**Which of the crystals that contain potassium has the electronic permittivity we want**

We're looking among 12 crystals that contain potassium for one with an electronic permittivity of 4.4, to within 0.1. We work through them one by one, using PBE in VASP 6.6.1.

Let's start from what we have: the minimum direct gap of every candidate, known from earlier calculations.

```
candidate           minimum direct gap (eV)
KCdCO3F (P-6m2)                        1.74
K2BiSbO6 (R3)                          1.64
CsKSnH6O6 (R3)                         3.46
CsKF2 (P4/mmm)                         5.11
K2PtCl6 (Fm-3m)                        1.78
K2O (antifluorite)                     2.14
K6ZnTe4 (P6_3mc)                       1.62
RbKAl2Ge2O8 (P3)                       3.81
KNaNbSbO6 (F-43m)                      2.27
K2CO3 (C2/c)                           3.75
K2ClF (P4/mmm)                         4.96
KIO3 (R3m)                             2.55
```

In crystals that contain potassium, the trend from earlier results is that the electronic permittivity is mostly lower where the minimum direct gap is larger. We'll let that guide the choice.

The first candidate is RbKAl2Ge2O8, which gives 2.6. Too low. Next is K6ZnTe4, whose minimum direct gap is smaller at 1.62 eV, and it gives 4.3. So the search stops here: this crystal is the one, found after two runs.